Selecting one of the crystals of space group P3m1 by its band gap

Which of 13 crystals of space group P3m1 has a band gap of 2.4 eV, within 0.1 eV? The band gap is calculated for one candidate at a time with G0W0@PBE in VASP 6.6.1. Before these calculations, the structures were relaxed with PBE.

The table lists the known mean atomic mass of every candidate.

```
candidate  mean atomic mass (u)
Al2GaP3                   36.10
Al3GaB2N6                 21.36
Mg3ZnO4                   25.29
Sc2Al3BN6                 22.14
ZrHfGeO6                  48.70
Al3InN4                   31.47
Si3Sn2C5                  38.17
ZrHfSnO6                  53.82
SiGeSn2C4                 48.27
CdPbSe2                  119.39
Sc2AlInN4                 35.97
ZrHfSiO6                  43.75
Zn4TeSeS2                 66.53
```

Earlier results for crystals of space group P3m1 show that those with a higher mean atomic mass mostly have a smaller band gap. This guides the choice.

Zn4TeSeS2 is calculated first and gives 1.0 eV. To raise the value, the next choice has a lower mean atomic mass: Sc2AlInN4, with 35.97 u, giving 2.4 eV. This crystal is the one that was looked for, so the search ends after two runs.